## Finding a crystal with a set density among crystals of space group P6_3/mmc that contain sulfur

Among 10 crystals of space group P6_3/mmc that contain sulfur, the aim was a density of 7.12 g/cm³ to within 0.10 g/cm³. Each candidate was calculated in turn with r2SCAN in the unnamed code.

Each candidate's mean atomic mass, known beforehand, is listed here.

\begin{tabular}{lr}
\hline
candidate & mean atomic mass (u) \\
\hline
TaInS2 & 90 \\
BaTaS3 & 83 \\
BaSnS3 & 70 \\
BaHfS3 & 82 \\
Ti2S & 43 \\
Hf2S & 130 \\
TaSnS2 & 91 \\
BaVS3 & 57 \\
Ti2CS & 35 \\
Zr2S & 72 \\
\hline
\end{tabular}

Among crystals of space group P6_3/mmc that contain sulfur, earlier results had shown that the density was mostly higher where the mean atomic mass was higher. We used this to pick candidates.

First, BaHfS3 was calculated and gave 5.37 g/cm³. Since the result was too low, we chose TaSnS2, with a higher mean atomic mass of 91 u. It gave 7.21 g/cm³. This was the crystal being looked for, and the search ended there.